This section looks at the volume per atom of ZnO (wurtzite). We look for the strain along [11-20] under uniaxial stress where it equals 12.090 Å³, within 0.006 Å³. All runs use PET-OMat-S+D3(BJ) in UPET. The runs are limited to -1.5, -0.75, 0, +0.75 and +1.5 %.

At 0 %, the first run gives 12.133 Å³.

It is known that stretching a crystal usually gives it more volume. The current value is too high, so the next setting was −0.75 %. This run gave 12.106 Å³.

A straight line through the last two runs reaches the target at about −1.19 %. The nearest setting we can use is −1.5 %. It gives 12.078 Å³.

The search ends without a match. The target is 12.090 Å³. The results for −1.5 % and −0.75 % lie on either side of it, but neither is close enough. The best is −1.5 %, which gave 12.078 Å³. Linear interpolation puts the target at about −1.18 %.